Matching a wanted minimum direct gap within crystals of three elements

The task is to find a minimum direct gap of 1.56 eV, within 0.10 eV, among 12 crystals of three elements. Candidates are calculated one at a time using LDA in SIESTA. Before these calculations, all structures were relaxed with a different method, PBEsol.

For every candidate, the mean atomic mass is known beforehand and given below.

| candidate | structure | mean atomic mass (u) |
|---|---|---|
| GaInP2 | P3m1 | 61.62 |
| Zn2As2O7 | C2/m | 35.69 |
| InAlN2 | Pna2_1 | 42.45 |
| FeAsS | P2_1/c | 54.28 |
| PbCO3 | Pnma | 53.44 |
| Ga5InN6 | R3 | 45.62 |
| ZnSnO2 | R3m | 54.02 |
| Mg4Ta2O9 | P321 | 40.21 |
| ScB3N4 | P-43m | 16.68 |
| Mg3BeO4 | P3m1 | 18.24 |
| Ru4Si3Ge | R3 | 70.15 |
| Al2AsP | R3m | 39.96 |

Among crystals of three elements, a higher mean atomic mass has mostly gone with a smaller minimum direct gap in earlier results, and the search uses this as a guide. We begin with ZnSnO2, which gives 0.80 eV. The result falls short of the target. We move to a lower mean atomic mass and take InAlN2 (42.45 u), which yields 1.79 eV. The straight line through the last two results reaches the target at a mean atomic mass of about 45.14 u. Next is Ga5InN6, whose mean atomic mass of 45.62 u is nearest, and the result is 1.50 eV. This is within the tolerance, so this crystal is the one sought.